This section identifies which of 11 crystals of two elements reaches a mean nearest-neighbour distance of 2.598 Å to within 0.030 Å. Each candidate is calculated in turn with SOGGA in VASP 6.6.1.

The table below gives the known mean atomic mass for every candidate.

```
candidate   structure  mean atomic mass (u)
HgSe         wurtzite                   140
TiCo3      Cu3Au type                    56
VRu3       Cu3Au type                    89
ZrGa2            Cmcm                    77
Mo3B2          P4/mbm                    62
Mn3Ge        P6_3/mmc                    59
WS3         ReO3 type                    70
TiO2         I4_1/amd                    27
SiO2           rutile                    20
ZnTe         wurtzite                    96
TiIr3      Cu3Au type                   156
```

Among crystals of two elements, a higher mean atomic mass mostly goes with a larger mean nearest-neighbour distance, according to earlier results. The search uses this trend.

As the first candidate, HgSe has a mean nearest-neighbour distance of 2.647 Å.

Being above the target, the result calls for a lower mean atomic mass. The next candidate, ZnTe at 96 u, gives 2.616 Å.

This matches the target of 2.598 Å, so the search ends with this crystal.